The question was which of 13 films that contain boron had an ionisation energy of 4.21 eV, within 0.10 eV. The ionisation energy was calculated with HSE06@PBE in GPAW, one candidate at a time. The calculations started from structures that had already been relaxed with r2SCAN.

Values of the band gap, known for each candidate from earlier work, are given in the table below.

```
candidate,crystal structure,film,band gap (eV)
TlBS3(010),P2_1/c,11.8 Å,2.86
GaBP2(11-20),R3m,7.1 Å,1.51
AlB3P2N2(010),Cm,6.1 Å,1.81
LiBC(11-20),P6_3/mmc,4.1 Å,0.91
LiBO2(010),P2_1/c,6.6 Å,6.83
B4PN3(010),Cm,6.8 Å,2.37
BP(10-10),wurtzite,16.5 Å,1.20
BN(110),zinc blende,11.5 Å,3.96
B3P2N(100),Imm2,9.0 Å,1.98
BAs(110),zinc blende,22.0 Å,1.04
BSbO4(110),I4_1/amd,4.4 Å,3.24
GaBN2(11-20),P3m1,5.7 Å,3.12
AlBN2(11-20),R3m,8.5 Å,3.84
```

Among films that contain boron, a larger band gap had mostly gone with a higher ionisation energy in earlier results. The choice of candidates followed this trend.

1. The first crystal calculated was AlBN2(11-20). Its ionisation energy came out at 5.96 eV.
2. Too high a value led to AlB3P2N2(010), whose band gap of 1.81 eV was smaller. The calculation gave 5.32 eV.
3. This was too high, so a crystal with a smaller band gap was taken next: BAs(110), whose band gap was 1.04 eV. It gave 5.41 eV.
4. The result for BAs(110) moved away from the target, against the rule of thumb, so the band gap was not all that counted. The search went on. As the value was above the target, LiBC(11-20) was calculated next, having a smaller band gap, 0.91 eV. It gave 4.14 eV.

This result met the target of 4.21 eV within the tolerance, so the crystal sought had been identified after four runs.